**Matching a desired shear modulus within crystals that contain tellurium**

To find which of 11 crystals that contain tellurium has a shear modulus of 19 GPa within 1 GPa, calculations with PET-OMAD-S in UPET 0.3.1 were carried out candidate by candidate.

The following table gives the volume per atom of the candidates, taken from earlier calculations.

| candidate | volume per atom (Å³) |
|---|---|
| MgIn4CdTe8 (F-43m) | 32.47 |
| Cd10Te8SeS (Pm) | 32.59 |
| Li3NbTe2S2 (Cmm2) | 30.49 |
| Li3VTe4 (P-43m) | 34.60 |
| Pd4Te5Se3 (R3) | 22.10 |
| LiScTeS (Pmm2) | 21.70 |
| Cd2Pb2TeSe2S (Pc) | 25.92 |
| Ge8Te7S (Pmmm) | 24.89 |
| MgCdTe2 (P3m1) | 33.81 |
| SnPb3Te4 (Pm-3m) | 32.88 |
| Zn2Hg2TeS3 (P3m1) | 24.03 |

Earlier results for crystals that contain tellurium show that those with a larger volume per atom mostly have a lower shear modulus. This relation was used to guide the choice of candidates.

The calculation for Cd2Pb2TeSe2S, taken first, gave 10 GPa. A crystal with a smaller volume per atom was needed after this low value, and LiScTeS, at 21.70 Å³, was calculated, giving 33 GPa. By a linear estimate from the two latest results, the target corresponds to a volume per atom of about 24.27 Å³. The closest remaining candidate, Zn2Hg2TeS3 at 24.03 Å³, yielded 17 GPa. As the value fell short of the target, Pd4Te5Se3, whose volume per atom is smaller at 22.10 Å³, was calculated next and gave 24 GPa. The search was concluded without a match. On the basis of the results obtained and the rule by which the search was guided, the sought crystal would be expected to have a volume per atom between 22.10 Å³ and 24.03 Å³, but none of the remaining untried candidates falls in that range. The closest value found was that of Zn2Hg2TeS3, at 17 GPa.